The task is to find, among 12 films with (100) faces, a crystal whose ionisation energy is 4.75 eV, to within 0.10 eV. Each candidate is calculated in turn with PBE in the unnamed plane-wave code. Earlier calculations already give the band gap of each candidate, as listed in the table below.

\begin{tabular}{lrrr}
\hline
candidate & crystal structure & film & band gap (eV) \\
\hline
Al4GaP5(100) & Imm2 & 7.8 Å & 1.452 \\
GaIn2As2N(100) & Imm2 & 3.9 Å & 1.489 \\
Li3AgBrCl3(100) & I4mm & 7.8 Å & 2.774 \\
Mg2SnO4(100) & Pbam & 7.8 Å & 1.732 \\
MgZn3Cd2O6(100) & C2 & 15.2 Å & 0.861 \\
Li2GeO3(100) & Cmc2\_1 & 4.8 Å & 3.572 \\
ZrHfO4(100) & P2\_1 & 15.3 Å & 3.499 \\
ScPO4(100) & I-4 & 8.6 Å & 2.592 \\
Sc2GeTe3Se(100) & Imm2 & 8.7 Å & 0.509 \\
SnO2(100) & rutile & 12.1 Å & 1.303 \\
Pb6Te2SeS3(100) & C2/m & 19.8 Å & 0.544 \\
GaIn4As5(100) & Imm2 & 4.3 Å & 1.496 \\
\hline
\end{tabular}

For films with (100) faces, a larger band gap has mostly gone together with a higher ionisation energy in earlier results. We use this to decide which candidate to try.

First we calculate GaIn4As5(100) and obtain 5.13 eV. This is too high, so a crystal with a smaller band gap comes next: SnO2(100), with 1.303 eV. It gives 7.96 eV. The rule of thumb does not hold for SnO2(100), whose result lies further from the target. Clearly more than the band gap counts here, and we continue. Sc2GeTe3Se(100) follows, chosen for its smaller band gap of 0.509 eV. Result: 4.68 eV. This matches the target within the tolerance, so this crystal is the one we were looking for.